Among 8 single layers, the aim is one with an ionisation energy of 5.3 eV, give or take 0.1 eV. The ionisation energy is calculated with PBEsol in Quantum ESPRESSO for one candidate after another. These values rest on structures that had already been relaxed with a different method, rev-vdW-DF2.

As a starting point, here is the band gap of each candidate from earlier calculations.

```
candidate  band gap (eV)
GeSnSeS             0.66
PbBr2               2.76
GeBi2Te4            0.94
SnO                 2.96
GeSnSe2             0.78
BN                  4.64
PbO                 2.65
GeSnS2              0.93
```

Previous results offer a hint for single layers: where the band gap is larger, the ionisation energy is mostly higher too.

1. The first candidate is PbBr2, and its ionisation energy comes out as 7.0 eV.
2. Too high, then. Next is GeSnSeS, whose band gap of 0.66 eV is smaller, and it yields 4.8 eV.
3. Going by a straight line through the last two results, the target should sit at a band gap of about 1.14 eV. Next comes GeBi2Te4 (0.94 eV), giving 5.2 eV.

This crystal fits, and the search ends here.